Which of the crystals that contain arsenic has the wanted Young's modulus

Which of these 10 crystals that contain arsenic reaches a Young's modulus of 59 GPa within 4 GPa? Running them in turn with SevenNet-0 in SevenNet.

Each candidate already has a calculated mean nearest-neighbour distance. The values are below.

| candidate | structure | mean nearest-neighbour distance (Å) |
|---|---|---|
| Na2CdFeAs2 | P-4m2 | 2.79 |
| AlGa2SbAs2 | Imm2 | 2.52 |
| ZnGeAsP | R3m | 2.41 |
| KMgZn3AsO3 | Amm2 | 2.13 |
| AlGaSbAs | Pm | 2.53 |
| GaIn3Sb2As2 | P3m1 | 2.69 |
| TaNbAs2O10 | P4mm | 1.74 |
| TiGaInAs3 | P3m1 | 2.50 |
| MnCoAs2 | Pmn2_1 | 2.35 |
| SrAs2H4O8 | P-1 | 1.37 |

Earlier results on crystals that contain arsenic: as the mean nearest-neighbour distance rises, the Young's modulus mostly falls. A larger mean nearest-neighbour distance usually means a lower Young's modulus. This guides which candidate to try. First candidate: Na2CdFeAs2. Young's modulus: 27 GPa. Too low a result points to a smaller mean nearest-neighbour distance, and ZnGeAsP, at 2.41 Å, is calculated next, yielding 35 GPa. Under target, so smaller mean nearest-neighbour distance next. Candidate KMgZn3AsO3, mean nearest-neighbour distance 2.13 Å. Result: 62 GPa. The crystal we looked for is found. The search ends.